The question was at which thickness of a film with (110) faces the minimum direct gap of AgGaS2 (I-42d) reached 1.88 eV, within 0.06 eV. We answered it with r2SCAN calculations in VASP 6.6.1. A prior relaxation with PBEsol supplied the crystal structures. We could run the calculations at 4, 8, 12 and 16 Å and at no other settings.

A first run at 12 Å came out at 2.05 eV.

The value lay above the target. One run could not tell us which way to move. At 8 Å, we got 2.21 eV.

The result moved away from the target. A run at 16 Å, on the other side, gave 1.91 eV.

The target was 1.88 eV, and this result fell within the tolerance. The search ended.